## The density of states near the Fermi level of VN (NiAs type) as a function of the share of N replaced by S

The question is this. At which share of N replaced by S does the density of states near the Fermi level of VN (NiAs type) reach 0.536 states/eV per atom, within 0.020 states/eV per atom? Calculations with PBEsol in VASP will answer it. Calculations are available only at the following settings: 0, 5.56, 12.5 and 25 %.

The first setting is 5.56 %. It gives 0.471 states/eV per atom. So far the value is too low. To learn which way to go, we calculate at 25 % as well. This gives 0.601 states/eV per atom. A straight line through the two latest results suggests about 15.3 %. Since 12.5 % is the nearest setting, we run there. It gives 0.500 states/eV per atom. No available setting meets the target. The results for 12.5 % and 25 % enclose 0.536 states/eV per atom, yet both fall outside the tolerance. Of these, 12.5 % comes nearest, with 0.500 states/eV per atom. Linear interpolation places the target at about 17.0 %.